## Finding the thickness of a hydrogen-capped film with (11-20) faces that gives SiGe (P-6m2) a chosen band gap

We seek the thickness of a hydrogen-capped film with (11-20) faces at which SiGe (P-6m2) has a band gap of 3.26 eV, to within 0.05 eV, and we use PBEsol0 in the unnamed plane-wave code to find it. The crystal structures used here come from an earlier relaxation with r2SCAN. The setting must come from the list 5.9, 7.8, 9.8 and 11.7 Å, as these are the only values at which a run is possible.

A first calculation at 9.8 Å returns 2.50 eV. The value falls short of the target, and one point alone gives no direction. We therefore run at 7.8 Å and find 2.78 eV. The last change points the right way without reaching the target, so we push on to 5.9 Å. There we find 3.27 eV. With this value inside the tolerance, the search stops. It takes three runs in all.